**Finding the shear strain between [0001] and [11-20] at which NaLiNb2O6 (R3) reaches a set band gap**

The band gap of NaLiNb2O6 (R3) should reach 5.31 eV within 0.01 eV. The shear strain between [0001] and [11-20] is varied to find the point. Method: PBE0, program: VASP 6.6.1. The input structures had been relaxed with PBEsol first. The available settings are 0, +0.75, +1.5 and +2.25 %. No others can be run.

Starting point: 0 %. Result: 5.35 eV. An extreme setting was used for the first run. The value it gave was too high. The search can only move one way from there. +1.5 % came next. It gave 5.28 eV. Drawing a straight line through the two latest runs points to about +0.86 %. So the next run is at +0.75 %, which gives 5.31 eV. This is close enough. The search is complete after three runs.